# Si2GeO6 (C222): finding the biaxial strain in the (100) plane that gives the wanted minimum direct gap

This report tracks a search: we vary the biaxial strain in the (100) plane for Si2GeO6 (C222) until its minimum direct gap reaches 4.777 eV within 0.010 eV, calculating with PBEsol in VASP. At present the workflow accepts just the settings -2, -1, 0, +1 and +2 %.

We start at 0 % and get 4.649 eV. We are below the target, but one result cannot show the direction. A second run at -1 % gives 4.740 eV. The change goes the right way but does not reach the target yet. A run further on, at -2 %, gives 4.810 eV. Neither -2 % nor -1 % reaches the tolerance, although 4.777 eV lies between their results. The search therefore stops with -2 % as the nearest setting, giving 4.810 eV, and estimates by a straight line that the target falls at about -1.5 %.